## Screening crystals of space group P4/mmm for a given transverse speed of sound

Which of 15 crystals of space group P4/mmm has a transverse speed of sound of 2.4 km/s, within 0.1 km/s? To answer this, the transverse speed of sound is computed with PET-MAD-S 1.6, using UPET 0.3.1, for one candidate at a time.

The following table summarizes the volume per atom of the candidates, as obtained in earlier calculations.

```
candidate,volume per atom (Å³)
CaHgF4,13.89
Li5GaTeN2,15.99
ZrTiN2,11.00
MgSnTeSe,26.90
TaNb2AlW4,16.54
CsNaF2,22.05
W3MoO12,13.66
NbAu3,17.79
InPt6Sb,16.43
Na2TiWO6,11.51
Ga5InN6,10.00
HfNbN2,11.22
YSc2N3,12.53
K2AlF5,16.03
Sn2TeSe,30.06
```

For crystals of space group P4/mmm, earlier results show a general trend: where the volume per atom is larger, the transverse speed of sound is mostly lower. This trend guides the choice. For the first candidate, W3MoO12, the calculated transverse speed of sound is 4.3 km/s. Because the last result is too high, the search moves to a crystal with a larger volume per atom, namely CsNaF2 (22.05 Å³). The result is 1.9 km/s. This is too low, so the next candidate should have a smaller volume per atom: TaNb2AlW4, with 16.54 Å³. It gives 2.5 km/s. That result is within the tolerance, so this is the crystal that was sought.